The aim was to find the biaxial strain in the (0001) plane that brings the band gap of CuCl (wurtzite) to 0.589 eV, within a tolerance of 0.006 eV, on the basis of PBEsol calculations carried out in FLEUR MaX-R8.1. Runs can be carried out only at -3, -1.5, 0, +1.5 and +3 %, with no intermediate settings.

Starting at 0 %, we obtain 0.603 eV.

As the value exceeds the target and one run alone gives no indication of direction, we tried +3 % next and obtained 0.543 eV.

Since the target falls between the values at 0 % and +3 %, we chose +1.5 %, which lies in between, and obtained 0.571 eV.

The target of 0.589 eV lies between the results for the neighbouring settings 0 % and +1.5 %, but neither result is within the tolerance. The closer of the two is 0 %, with 0.603 eV, and a straight line between the two results reaches the target at about +0.7 %.

Each of the runs mentioned above appears in the table below, which preserves the order of execution.

| strain (%) | band gap (eV) |
|---|---|
| 0 | 0.603 |
| 3 | 0.543 |
| 1.5 | 0.571 |